Which of 12 crystals that contain zirconium has a volume per atom of 22.9 Å³, within 0.3 Å³? We calculate the volume per atom one candidate at a time with PBE+D3(BJ) in VASP. The table below lists the mean atomic mass of each candidate, which is already known.

```
candidate   structure  mean atomic mass (u)
ZrSe3          P2_1/m                  82.0
Zr2Te2SeS        P3m1                  91.4
ZrMoTe2Se2         Cm                 100.1
ZrMoS4            R3m                  52.6
ZrHf4TeSe9       P3m1                 109.6
ZrPt3Se2S6       P3m1                  85.6
ZrSnP2I2           Pm                  87.6
ZrTiBr2N2        Pmm2                  54.5
Zr2SeS3         P-6m2                  59.6
SrZrBr2O2        P4mm                  61.8
ZrHfTe3Se        P3m1                 121.9
Zr3TiSe4S4       P3m1                  63.8
```

The choice follows a trend from earlier results for crystals that contain zirconium: where the mean atomic mass is higher, the volume per atom is mostly larger.

For Zr3TiSe4S4, the first candidate, we get 22.2 Å³. The last value lies below the target, so the next candidate needs a higher mean atomic mass. We choose ZrSe3 (82.0 u), which gives 23.1 Å³. This crystal is the one the search looks for, so it ends here.